## Target maximum lasting d-shell moment among crystals that contain phosphorus

Goal: a maximum lasting d-shell moment of 3.8 μB, within 0.1 μB, among 10 crystals that contain phosphorus. One candidate per run, calculated with PBEsol+DMFT in w2dynamics. All calculations use structures relaxed earlier with PBEsol. The calculations assume a paramagnet at 600 K. The table lists the maximum instantaneous d-shell moment for each candidate, taken from earlier calculations.

```
candidate	structure	max. instantaneous moment of a d shell (μB)
Fe2P2O7	C2/m	3.885
Cr3P4	Immm	1.958
MoP	NiAs type	1.719
FeP	I4/mmm	1.974
CaMn2P2	P-3m1	2.534
Co3P4	Immm	1.378
RbMnP	P4/nmm	2.567
LaMnPO	P4/nmm	2.360
FeNiP	P-62m	1.934
LaNiPO	P4/nmm	1.007
```

In earlier results on crystals that contain phosphorus, maximum instantaneous d-shell moments and maximum lasting d-shell moments mostly rise together, a larger maximum instantaneous d-shell moment going with a larger maximum lasting d-shell moment. The search relies on this.

Starting with Co3P4, the result is 0.2 μB.

Next, with a larger maximum instantaneous d-shell moment: Fe2P2O7 (3.885 μB), giving 3.9 μB.

With this crystal the target 3.8 μB is met, and the search ends after two runs.